Finding the share of Ni replaced by Pt that gives ScNi5 (P6/mmm) the wanted lattice parameter a

Here the target is a lattice parameter a of 4.694 Å for ScNi5 (P6/mmm), within 0.030 Å, and the quantity we vary is the share of Ni replaced by Pt. Calculations are done with r2SCAN in VASP 6.6.1. Keep in mind that calculations are available only at 0, 20, 60 and 100 %, so the answer has to be one of these settings.

The first run, at 100 %, gives 5.220 Å. Result of the first run, at an extreme setting: too high. Settings on one side are therefore excluded, and 20 % is run next. It gives 4.942 Å.

Continuing in the same direction to 0 %, we find 4.704 Å. The target is met within the tolerance, and the search is complete.